We have 14 crystals that contain zinc. We look for one with a formation energy of −0.5637 eV/atom, within 0.0500 eV/atom. Each candidate is calculated separately with r2SCAN, using GPAW. Start with what is known. Earlier calculations give the following mean nearest-neighbour distances for the candidates.

```
candidate     structure  mean nearest-neighbour distance (Å)
Zn3Se2S           I-4m2                                2.393
ZnPb2TeSe2       I4/mmm                                2.809
ZnCdPb2As4          I-4                                2.554
Cu2ZnSnS4        Pmn2_1                                2.319
Zn2CdTe3         C222_1                                2.674
ZnSiAsP              Cc                                2.311
Zn3CdSe2S2         Cmm2                                2.400
Zn4Hg2Te4SeS         C2                                2.557
ZnIn2S4          spinel                                2.442
ZnCuSn2O6            R3                                2.030
ZnCdSe2            P3m1                                2.503
Zn2CdO3            P3m1                                1.989
Zn5HgTe6             Cm                                2.649
Zn6Mo             Fm-3m                                2.695
```

To choose, we look at earlier results for crystals that contain zinc. There, a higher formation energy mostly goes with a larger mean nearest-neighbour distance.

The search begins with Zn2CdO3, which gives −1.4220 eV/atom. Too low. We move to a larger mean nearest-neighbour distance and choose ZnCdSe2 (2.503 Å). This gives −0.7741 eV/atom. A straight line through the last two results puts the target at a mean nearest-neighbour distance of about 2.670 Å. Of the crystals left, Zn2CdTe3 comes nearest, with 2.674 Å. It gives −0.5631 eV/atom. This crystal meets the target of −0.5637 eV/atom. We stop after three runs.